The share of N replaced by As at which the mean nearest-neighbour distance of Al2Ga3InN6 (Cm) reaches 1.9223 Å, within 0.0300 Å, is determined from calculations with PBE in VASP. The set of settings for which runs are possible is limited to 0, 33.3, 66.7, 83.3 and 100 %.

The search is started at 66.7 %, which yields 2.1684 Å. With the value too high and the direction of change not yet known, a second setting, 100 %, is tried. This gives 2.4955 Å. Assuming a linear dependence between the last two points, the target would be reached at about 42 %. At 33.3 %, the nearest setting available, 2.0525 Å is obtained. The last two runs define a straight line that meets the target near 14 %. The closest setting that can be used is 0 %, which gives 1.9400 Å. This is within the tolerance of the target, 1.9223 Å, and the search was ended after four runs.